# Screening crystals that contain lead for a given minimum direct gap

Using VASP with mBJ, we calculate the minimum direct gap of 8 crystals that contain lead one at a time until one comes within 0.080 eV of 0.923 eV. The geometries were taken from an earlier relaxation carried out with rev-vdW-DF2. We already know the mean atomic mass of each candidate, collected in the table below.

```
candidate  structure  mean atomic mass (u)
SnPbO2          P4mm                  89.5
Pb8Se5S3          Pm                 134.3
GePbO2            Cm                  78.0
Pb3SO6        P2_1/m                  75.0
ZnPbO2          P4mm                  76.1
CdPbO2          C2/m                  87.9
HfPbCO          P3m1                 103.4
TaPb2BiO6       Pmm2                  90.0
```

Looking at earlier results for crystals that contain lead, a higher mean atomic mass usually comes with a smaller minimum direct gap. The search makes use of this. Our first calculation, for SnPbO2, yields 2.346 eV. That is too high, so we turn to a crystal with a higher mean atomic mass: Pb8Se5S3, whose mean atomic mass is 134.3 u. It gives 0.944 eV. It therefore matches the target of 0.923 eV, and the search is complete.